We want the share of Pt replaced by Ni at which Pt (fcc) has a mean nearest-neighbour distance of 2.4456 Å, give or take 0.0200 Å. The runs below use PBEsol in VASP. The choice is limited to 0, 25, 50, 75 and 100 %, so any answer has to be one of those.

A first calculation at 50 % comes out at 2.6035 Å.

Too high, but a single run doesn't show the trend. A second run at 100 % gives 2.4478 Å. This is within tolerance. The answer is 100 %, giving 2.4478 Å, found after two runs.